Tuning the volume per atom of AuPd3 (Cu3Au type) by biaxial strain in the (110) plane

Using VASP with r2SCAN, the search determines the biaxial strain in the (110) plane at which the volume per atom of AuPd3 (Cu3Au type) equals 15.382 Å³, within a tolerance of 0.030 Å³. Calculations are limited to a fixed set of settings, namely -2, -1, 0, +1 and +2 %.

The first run, at +1 %, gives 15.762 Å³. It is known that stretching a crystal usually gives it more volume. With the value so far too high, the workflow continues on the side this indicates and calculates 0 %, which yields 15.607 Å³. The linear estimate from the last two runs is about −1.5 %. Taking the nearest available setting, −1 %, the calculation gives 15.476 Å³. A linear estimate based on the last two runs gives about −1.7 %, and the run at the nearest available setting, −2 %, results in 15.376 Å³. The value is close enough to the target, and the workflow ends the search at this point.